The goal is a density of 6.34 g/cm³ for Ge2As2Te5 (P-3m1), give or take 0.01 g/cm³. The question is what biaxial strain in the (10-10) plane gets there. We use r2SCAN+rVV10 calculations in the unnamed plane-wave code to find out. Runs were possible at a fixed set of settings only. These were -2.4, -1.6, -0.8 and 0 %.

The first run is at 0 %. It gives 6.27 g/cm³.

The current value is too low. Here the physics helps, since stretching a crystal usually lowers its density. The next setting is therefore -0.8 %. It gives 6.35 g/cm³.

This is close enough to the target of 6.34 g/cm³. The search stops after two runs.